Target lattice parameter b for Si5Ge6Pb (Cm): search over share of Ge replaced by C

The search looks for the share of Ge replaced by C that brings the lattice parameter b of Si5Ge6Pb (Cm) to 3.569 Å within 0.040 Å, using LDA calculations in CP2K. Each run must use one of the following settings: 0, 33.3, 50, 83.3 and 100 %.

A first run at 0 % yields 3.945 Å. The first run used an end of the available range and gave a value above the target. Only settings on one side remain, so 33.3 % is run next. It gives 3.678 Å. The linear estimate from the last two runs is about 47 %. The next run uses the nearest available setting, 50 %, and gives 3.494 Å. The search ends without a match: the results for 33.3 % and 50 %, adjacent settings, lie on either side of 3.569 Å, yet both miss the tolerance. 50 % comes closest, giving 3.494 Å. Interpolating linearly between them gives about 43 %.